This search covers 12 crystals that contain tantalum. The aim is a formation energy of -2.951 eV/atom, within 0.100 eV/atom, calculated with PBEsol in ABINIT, one crystal after another.

Earlier calculations give the volume per atom for each candidate, listed in the table below.

| candidate | volume per atom (Å³) |
|---|---|
| Zr2TaSbN4 (P-6m2) | 12.5 |
| Ta3Nb (Cmmm) | 17.7 |
| TaNb2W (F-43m) | 17.0 |
| TaMo2 (I4/mmm) | 16.0 |
| Sr2ScTaO6 (R-3) | 12.9 |
| Ba2TaGaO6 (Fm-3m) | 12.9 |
| TaW (Fd-3m) | 16.5 |
| TaAlO4 (P2/c) | 10.0 |
| Ba2YTaF12 (C222) | 15.3 |
| YTaSe4 (P2/c) | 24.2 |
| Na2TaNbO6 (P4/mmm) | 12.2 |
| TaWMo2 (F-43m) | 15.9 |

Within crystals that contain tantalum, earlier results show that a larger volume per atom mostly means a higher formation energy. The search relies on this rule for these crystals only.

We begin the search at Zr2TaSbN4, which yields -1.030 eV/atom. Too high. We pick TaAlO4 with a smaller volume per atom of 10.0 Å³ and obtain -3.021 eV/atom. The result meets the target of -2.951 eV/atom, so this crystal is the answer.